Search over pressure for a chosen Fermi velocity in CuAgSn (I4mm)

This section records a search for the pressure that brings the Fermi velocity of CuAgSn (I4mm) to 10.500 ×10⁵ m/s, with a tolerance of 0.020 ×10⁵ m/s. All runs use PBEsol in VASP 6.6.1. Calculations are available only at the following settings: 0, 4, 8 and 16 GPa.

The first setting tried is 16 GPa, and the value there is 11.002 ×10⁵ m/s. The first run was made at a setting at one end of the range, and its value was too high, so only settings on one side remain. The next run therefore uses 8 GPa, which gives 10.829 ×10⁵ m/s.

This is closer, but not yet close enough, so 0 GPa is tried next, further in the same direction. It gives 10.509 ×10⁵ m/s. As this falls within the tolerance, the search is complete.